To find the strain along [0001] under uniaxial stress at which the density of MgSiSbN (P3m1) is 3.764 g/cm³, within 0.006 g/cm³, I ran a series of calculations with RPBE in VASP. The settings open to us are -2, -1, 0, +1 and +2 %, and no other values can be run.

The first setting was -2 %, with a result of 3.832 g/cm³. Since the value was too high and stretching a crystal usually lowers its density, the sensible next step was 0 %. It gave 3.775 g/cm³. Going on in the same direction, to +1 %, seemed the natural next step, since the last one had not gone far enough. The result there was 3.746 g/cm³. No setting reached the target in the end. 0 % and +1 % are neighbours among the available settings, and 3.764 g/cm³ lies between their results, yet neither result falls within the tolerance. The closer of the two is 0 %, with 3.775 g/cm³, and a straight line between them reaches the target at about +0.4 %.

The runs I mentioned are gathered in the following table, in the same order as I ran them.

```
strain (%)  density (g/cm³)
-2                    3.832
0                     3.775
1                     3.746
```